# Search over pressure for a target minimum direct gap in Si2GeO6 (C222)

This search looks for the pressure at which Si2GeO6 (C222) has a minimum direct gap of 4.717 eV, within 0.010 eV. Each run uses PBE in VASP. Runs are available only at 0, 2, 4, 6 and 8 GPa.

The first setting is 0 GPa. It gives 4.533 eV. The starting setting was the most extreme one available. Its value fell short of the target. Settings on the far side do not exist, so the search moved the other way. With 4 GPa, the value is 4.713 eV. This is within the tolerance of the target, so the search stops.